The aim is to find the biaxial strain in the (100) plane at which SiO2 (I-42d) has an in-plane stress of 1.484 GPa (within 0.300 GPa), using HSE06 calculations carried out with VASP 6.6.1. At -2.4, -1.2, +1.2 and +2.4 %, and at no other setting, runs could be performed.

The first run, at +2.4 %, gives 2.547 GPa. It is known that more stretching needs more tensile stress. With the current value too high, -1.2 % is chosen next and yields -1.204 GPa. From a straight line through the two most recent results, the target should be met at roughly +1.4 %. At +1.2 %, the nearest available setting, the result is 1.313 GPa. This lies within the tolerance, so the search ends here.